The target is a density of 4.302 g/cm³ for MgZnO2 (R3m), within 0.004 g/cm³, and the setting to be found is the biaxial strain in the (10-10) plane. All runs use rigid-ion Morse in LAMMPS. Only the settings -2.25, -1.5, -0.75 and 0 % can be used for the calculations.

The search begins at 0 %. The result is 4.252 g/cm³. The value so far is too low. Since stretching a crystal usually lowers its density, the next run moves to −0.75 %, which gives 4.278 g/cm³.

A linear estimate from the last two runs puts the target at about −1.44 %. We run the nearest available setting, −1.5 %, and get 4.305 g/cm³. That is within the accepted range of the target, so the search finishes here.